# Finding the strain along [1-100] under uniaxial stress that gives ScAlN2 (R3m) a target volume per atom

At what strain along [1-100] under uniaxial stress does the volume per atom of ScAlN2 (R3m) reach 12.247 Å³, to within 0.008 Å³? This is answered with a series of PBEsol calculations in Quantum ESPRESSO. The workflow supports runs at the following settings only: -1.6, -0.8, 0, +0.8 and +1.6 %.

We start at 0 %, which gives 12.327 Å³. At this point the result is too high. It is known that stretching a crystal usually gives it more volume, so the search moves to −1.6 %, obtaining 12.244 Å³. As this falls within the tolerance, the search is complete after two runs.